To find which of 8 crystals of space group P-6m2 that contain carbon reaches a formation energy of 0.26 eV/atom within 0.04 eV/atom, candidates are calculated in turn with LDA in CP2K 2026.2.

The mean nearest-neighbour distance of each candidate is already known from earlier calculations and is listed in the table below.

| candidate | mean nearest-neighbour distance (Å) |
|---|---|
| Ti4AlSnC2 | 2.283 |
| Zr4SeC2S | 2.395 |
| KCdCClO3 | 1.866 |
| Ti4AlGaC2 | 2.257 |
| Ti4AlSiC2 | 2.241 |
| KCdCO3F | 1.743 |
| Na6TeC | 2.626 |
| Ti4AlPbC2 | 2.293 |

In earlier results for crystals of space group P-6m2 that contain carbon, candidates with a larger mean nearest-neighbour distance have mostly had a higher formation energy. This is used here to narrow the choice.

The first candidate is Ti4AlSiC2, and its formation energy comes out as -0.84 eV/atom. Since the last result is too low, Na6TeC is chosen next for its larger mean nearest-neighbour distance of 2.626 Å. The calculation gives 0.25 eV/atom. This crystal meets the requirement, and the search is complete after two runs.